This page records a search for the share of Zn replaced by Cu that brings the density of ZnO (rock salt) to 6.80 g/cm³ (tolerance 0.02 g/cm³), using SevenNet-l3i5 in SevenNet 0.13.0. I have 0, 25, 50, 75 and 100 % to choose from when setting up runs, and nothing in between.

I started at 0 %, which gives 6.62 g/cm³.

Since the starting setting was already an extreme one and the result was too low, I could only move in one direction. The next run, with 50 %, gives 6.80 g/cm³. The target of 6.80 g/cm³ is met within the tolerance, and the search stops.